The goal is a lattice parameter c of 4.6473 Å for HfNiSi2 (Pmm2), with a tolerance of 0.0300 Å. We vary the pressure and calculate each case with PET-MAD-S 1.6 in UPET. Not every setting can be computed. The runs are limited to 0, 5, 10 and 20 GPa.

The first run, at 0 GPa, gives 5.0126 Å.

Here the result is too high. Since pressure usually shortens the lattice parameters, we can tell where to look rather than guess. The next run uses 10 GPa, and it yields 4.7363 Å.

We moved in the right direction, but not far enough. So we continue to 20 GPa, which gives 4.5741 Å.

We have now tried 10 GPa and 20 GPa, which sit next to each other among the settings. Their results lie on either side of 4.6473 Å, but neither is close enough. The best we can report is 20 GPa, with 4.5741 Å. A straight line between the two points meets the target at roughly 15.5 GPa.